### Energy above the bulk across sheets that contain bismuth: locating a target value

The question is which of 10 sheets that contain bismuth has an energy above the bulk of 0.553 J/m², within 0.008 J/m². The energy above the bulk is calculated with PET-OMAD-S+D3(BJ) in UPET, one candidate at a time.

The table below lists the mean nearest-neighbour distance of every candidate, taken from earlier calculations.

\begin{tabular}{lrr}
\hline
candidate & form & mean nearest-neighbour distance (Å) \\
\hline
BiSbTe2S & 3 layers & 2.90 \\
Bi2Te3 & 3 layers & 3.06 \\
ZnBi2Se4 & 2 layers & 2.74 \\
BiSbS3 & single layer & 2.69 \\
BiSbTe3 & 2 layers & 3.02 \\
Bi2TeSeS & single layer & 2.86 \\
Bi2Se3 & single layer & 2.86 \\
BiSb3Te2Se4 & single layer & 2.82 \\
Bi2Sb2Te2SeS3 & 2 layers & 2.76 \\
Bi4SeS5 & 3 layers & 2.75 \\
\hline
\end{tabular}

Earlier results for sheets that contain bismuth show that those with a larger mean nearest-neighbour distance mostly have a higher energy above the bulk, and this guides the choice of candidates.

Bi2Sb2Te2SeS3 comes first and gives 0.633 J/m².

The next candidate, BiSbS3, has a smaller mean nearest-neighbour distance of 2.69 Å, chosen because the last result was too high. Its result is 0.555 J/m².

This crystal meets the target of 0.553 J/m², so the search ends after two runs.